Using PET-OMAD-S in UPET 0.3.1, we determine the strain along [0001] under uniaxial stress at which SiGe3 (P-6m2) attains a transverse strain of −0.31 %, to within 0.06 %. We compute this quantity only at -3, -1.5, +1.5 and +3 %.

The first run, at −3 %, gives 0.59 %. Because a crystal that is stretched in one direction usually shrinks across it and the present value is too high, we choose +1.5 % as the next setting. It gives −0.28 %. This result lies within the tolerance, and the search ends.